Biaxial strain in the (001) plane required for a target density in ZnSiAs2 (I-42d)

The task is to find the biaxial strain in the (001) plane at which the density of ZnSiAs2 (I-42d) reaches 4.78 g/cm³, within 0.01 g/cm³. This is determined by calculations with PBEsol in VASP 6.6.1. Calculations are available only at the following settings: -3, -2, -1 and 0 %.

The search starts at 0 %, with a result of 4.72 g/cm³.

Given that the present value is too low and that stretching a crystal usually lowers its density, the appropriate next setting is −1 %. It gives 4.77 g/cm³. The deviation from the target is within the tolerance, which ends the search.